The question is which of 12 crystals that contain lead has a volume per atom of 29.141 Å³ to within 0.600 Å³. The volume per atom is obtained candidate by candidate from vdW-DF-C09 calculations in SIESTA.

The table below gives the mean atomic mass of each candidate, which is already known.

\begin{tabular}{lr}
\hline
candidate & mean atomic mass (u) \\
\hline
GePb3C2 (Imm2) & 119.71 \\
Nb2SnPbO6 (P4/mmm) & 60.77 \\
Pb2TeSe (Pmc2\_1) & 155.24 \\
SnPbO2 (P4/nmm) & 89.48 \\
Ba2TiPbO6 (Fm-3m) & 62.57 \\
SnPbO2 (Cmc2\_1) & 89.48 \\
SiGePb (C2) & 102.64 \\
FeMoPbP (Pm) & 97.49 \\
Ge2Sn2Pb3C3 (P3m1) & 104.03 \\
Ca3PbSe4 (Pm-3m) & 80.41 \\
Sr3Li4PbN4 (I-42m) & 46.15 \\
PbSe (rock salt) & 143.09 \\
\hline
\end{tabular}

Among crystals that contain lead, a higher mean atomic mass has mostly gone together with a larger volume per atom in earlier results. This trend, which we apply only within crystals that contain lead, guides our choice. Beginning with Ba2TiPbO6, we find a volume per atom of 14.223 Å³. As this falls short, the next choice is PbSe, whose mean atomic mass of 143.09 u is higher, and its result is 29.054 Å³. We have therefore found the crystal in question and can stop here.